Which of 11 crystals that contain tantalum has a density of 8.0 g/cm³, within 0.2 g/cm³? We calculate the density for one candidate at a time with PBE in the unnamed code. Candidates and their known mean atomic mass:

\begin{tabular}{lrr}
\hline
candidate & structure & mean atomic mass (u) \\
\hline
TaRhN2 & P4/mmm & 78.0 \\
TaC3 & P6\_3/mmc & 54.2 \\
Hf2TaN4 & C2/m & 84.9 \\
TaGa2 & P4/mmm & 106.8 \\
TaSiH4 & F-43m & 35.5 \\
Hf2TaN4 & I4/mmm & 84.9 \\
Ta3S5 & P6/mmm & 87.9 \\
TaRu5 & P-62m & 114.4 \\
BaTaH4 & Pmm2 & 53.7 \\
Ta2SiO3 & P6mm & 73.0 \\
TaGe3 & Cu3Au type & 99.7 \\
\hline
\end{tabular}

The search relies on a rule for crystals that contain tantalum. From earlier results, those with a higher mean atomic mass mostly show a higher density.

1. First candidate: TaSiH4. Result: 6.5 g/cm³.
2. Below the target, so we move to a higher mean atomic mass. BaTaH4 has 53.7 u and gives 8.0 g/cm³.

The target is met by BaTaH4, with 8.0 g/cm³, after two runs.